The task is to find, among 16 crystals that contain nickel, a crystal whose volume per atom is 17.4 Å³ within 0.6 Å³. I run PBE in VASP for one candidate after another.

Below is the mean atomic mass of all candidates, known before the search.

```
candidate      structure  mean atomic mass (u)
Pr3Ni3Bi4          I-43d                 143.5
AlCdNi6C2         P4/mmm                  51.6
Fe2Ni5Pt            Pmmm                  75.0
Zn7Ni9Sb8          Fm-3m                  81.7
CoNiSi2             Pmm2                  43.4
Ni3IrSi3Ge            Pm                  65.6
MnInNiAg            P4mm                  84.1
HoNi4S7             Pmmn                  52.0
Nb4NiP            P4/mcc                  76.9
CaNi2O4             Cmcm                  31.6
ZnNiSb2            P-3m1                  91.9
Nb3Ni20B6          Fm-3m                  52.3
Dy6GaNi2            Immm                 129.1
YNiBi       half-Heusler                 118.9
Y2Ni5Cu5            Pmmm                  65.8
MnNi4             I4/mmm                  57.9
```

For crystals that contain nickel, a higher mean atomic mass has mostly gone with a larger volume per atom in earlier results, and this guides my choice.

Starting with Fe2Ni5Pt, I find 11.8 Å³.

I need a higher value, so I go to a crystal with a higher mean atomic mass. For YNiBi, with 118.9 u, I get 22.8 Å³.

By a straight line through the two latest results, the target should lie at a mean atomic mass near 97.3 u. The remaining crystal closest to this is ZnNiSb2 (91.9 u). Its result is 20.3 Å³.

Since the value is too high, I move to Nb4NiP, whose mean atomic mass is lower at 76.9 u. The result is 15.9 Å³.

I draw a straight line through the last two points and read off a mean atomic mass of about 82.0 u. Among those left, Zn7Ni9Sb8 (81.7 u) is nearest, and I get 16.8 Å³.

It matches the target of 17.4 Å³ within the tolerance, so this is the crystal I was looking for.